Tuning of the volume per atom of KBiF6 (P4_2/mcm) by pressure

For KBiF6 (P4_2/mcm), the pressure giving a volume per atom of 15.0 Å³ within 0.2 Å³ is located with WC calculations in SIESTA. Calculations can be carried out only at 0, 2, 4 and 8 GPa.

The first run, at 0 GPa, gives 18.1 Å³.

It is known that pressure lowers the volume per atom. With the current value too high, 2 GPa was therefore chosen next, and 16.7 Å³ was obtained.

From a straight line through the last two results, the target is expected at about 4.4 GPa. The run at 4 GPa, the nearest possible, gives 15.7 Å³.

Continuing in the same direction, a run at 8 GPa gives 14.6 Å³.

The search ends without a match. The results for 4 GPa and 8 GPa, which are adjacent settings, bracket 15.0 Å³, yet both fall outside the tolerance. 8 GPa comes closest, at 14.6 Å³. Linear interpolation places the target at roughly 6.5 GPa.

The table below gives every run described above, in the sequence in which the runs were carried out.

```json
[
  {"pressure (GPa)": 0, "volume per atom (Å³)": 18.1},
  {"pressure (GPa)": 2, "volume per atom (Å³)": 16.7},
  {"pressure (GPa)": 4, "volume per atom (Å³)": 15.7},
  {"pressure (GPa)": 8, "volume per atom (Å³)": 14.6}
]
```